Target: a strain normal to the plane of 0.7 % for Ba2SnO4 (I4/mmm), within 0.1 %. Setting: biaxial strain in the (001) plane. Method: optB88-vdW in CP2K. Calculations are available only at -1.6, -0.8, +0.8 and +1.6 %.

The search begins at +0.8 %, with a result of -0.5 %. So far the value is too low. The next setting is -1.6 %, chosen because a crystal that is stretched in a plane usually gets thinner across it. It gives 1.1 %. The last two runs suggest, by a straight line, about -1.00 %. The closest setting we can use is -0.8 %. It yields 0.5 %. Between the neighbouring settings -1.6 % and -0.8 %, the result passes through the target of 0.7 %. Neither setting is within the tolerance. The nearest result is 0.5 % at -0.8 %. By linear interpolation, the target would be reached at about -1.07 %.